Take Al2In2P3N (Pmm2). We change its strain along [010] under uniaxial stress until the mean nearest-neighbour distance is 2.2108 Å, within 0.0010 Å. The calculations are PBEsol, done in VASP. Nothing between the listed points is computed. The available settings are -3, -1.5, 0, +1.5 and +3 %.

We start at −3 %. The result is 2.1932 Å.

Right now we are too low. From physics, stretching a crystal usually moves its atoms apart. So the next run should use −1.5 %. That run gives 2.1992 Å.

From a straight line through the last two runs, the target sits at roughly +1.4 %. Running at +1.5 %, the closest option, gives 2.2114 Å.

That is close enough to the target. The search took three runs.

Every run described above is in the next table. The rows follow the order of the runs.

| strain (%) | mean nearest-neighbour distance (Å) |
|---|---|
| −3 | 2.1932 |
| −1.5 | 2.1992 |
| 1.5 | 2.2114 |